Which of the crystals of space group Pm that contain carbon has the desired formation energy?

We search among 13 crystals of space group Pm that contain carbon for one whose formation energy equals 0.4183 eV/atom to within 0.0400 eV/atom. Each candidate is calculated in turn, using PBEsol in GPAW. From earlier calculations, we know the volume per atom of each candidate. The values are collected in the table below.

```
candidate,volume per atom (Å³)
SiGePb4C2,24.197
Si4GeSn2C5,13.209
SiGe10Sn4C,23.612
Si3GeC2N8,9.314
Si3Ge2CN8,10.415
HfSi5Ge3C3,15.255
SiC,10.512
Ge12SnC3,18.970
Ge5Sn2C5,15.656
Na6Mn2AsPC2O14,12.275
Si7Ge3PbC5,14.445
Si5Ge4SnC2,17.650
Si2Ge3Pb2C,22.596
```

In earlier results for crystals of space group Pm that contain carbon, a larger volume per atom has mostly been accompanied by a higher formation energy. We use this trend to decide which of the candidates to examine.

Taking Si3Ge2CN8 first, we obtain −0.4441 eV/atom. Since the value lies below the target, we turn to a crystal with a larger volume per atom, namely Si5Ge4SnC2 with 17.650 Å³, and obtain 0.2430 eV/atom. A straight line through the last two results puts the target at a volume per atom of about 19.496 Å³. Of the candidates left, Ge12SnC3 comes nearest, at 18.970 Å³, and it gives 0.4419 eV/atom. This is within the tolerance around the target of 0.4183 eV/atom, so the crystal sought has been found.